Here the search is over 9 crystals of two elements for an electronic permittivity of 5.1, allowing 0.1. The calculations are done one at a time with PBE+D3(BJ) in Quantum ESPRESSO 7.5. For the structures themselves, a relaxation with PBE was done first, and these calculations start from it.

The minimum direct gap values below come from earlier calculations, one for each candidate.

| candidate | structure | minimum direct gap (eV) |
|---|---|---|
| CsBr | CsCl type | 4.268 |
| AgI | zinc blende | 1.340 |
| GaN | zinc blende | 1.563 |
| NaCl | rock salt | 5.023 |
| CsH | CsCl type | 2.777 |
| GaN | wurtzite | 1.732 |
| AlN | P6_3/mmc | 3.278 |
| SiO2 | P3_221 | 5.999 |
| AlN | NiAs type | 4.847 |

Earlier results for crystals of two elements suggest that a larger minimum direct gap usually goes with a lower electronic permittivity, and we use that to guide the choice.

The first candidate, SiO2, gives 2.4. That is too low, so the next candidate should have a smaller minimum direct gap: CsH, with 2.777 eV. It gives 3.6. That falls short, so the next candidate is AgI, with a smaller minimum direct gap of 1.340 eV. Its result is 5.1. So this is the one, and the search ends after three runs.